Search for the biaxial strain in the (001) plane that brings the density of LaCuSeO (P4/nmm) to 7.029 g/cm³, within 0.007 g/cm³, using PBEsol calculations in CP2K. The available settings are -2.4, -1.6, -0.8 and 0 %. No runs are possible between or beyond them.

First run at 0 %: 6.938 g/cm³. As the value is too low and stretching a crystal usually lowers its density, the search moves to -0.8 %. This gives 6.982 g/cm³.

A straight line through the last two runs reaches the target at about -1.65 %. Nearest available setting is -1.6 %, which gives 7.029 g/cm³. Inside the tolerance, so search finished. Total: three runs.

For reference, the full list of runs, in the sequence they were done:

| strain (%) | density (g/cm³) |
|---|---|
| 0 | 6.938 |
| -0.8 | 6.982 |
| -1.6 | 7.029 |